The aim is to find, among 11 films that contain phosphorus, a crystal whose electron affinity is within 0.07 eV of 3.33 eV. Each candidate is calculated in turn with HSE06@PBE in GPAW. Prior to these calculations, the structures were relaxed with PBEsol. Values of band gap for all candidates, taken from earlier calculations, are as follows.

```
candidate        crystal structure    film  band gap (eV)
Al2AsP(010)                 Pmc2_1  20.4 Å           2.09
ZnGaPS(11-20)                  R3m   5.7 Å           2.00
Al3As2P(010)                    Cc  17.9 Å           1.62
Al5As2P3(100)                 Imm2   5.9 Å           0.95
BeSnP2(110)                  I-42d   9.5 Å           1.05
GaIn3As2P2(010)                 Cm   4.2 Å           2.28
Al5InAs3P3(010)                 Cm   6.0 Å           1.01
GaAlP2(100)                 Pmn2_1   3.8 Å           2.88
BaNaP(10-10)                 P-62m  13.6 Å           1.19
NaLiAsPN4(100)                 I-4  12.4 Å           2.25
BPC2(110)                   P222_1   5.7 Å           0.48
```

Since earlier results for films that contain phosphorus show that a larger band gap mostly goes with a smaller electron affinity, the choice follows this trend.

1. First, Al2AsP(010) is calculated, giving 3.70 eV.
2. A larger band gap should lower the result, so GaIn3As2P2(010) (2.28 eV) is calculated next, giving 3.36 eV.

The search therefore ends here, with this crystal as the one sought.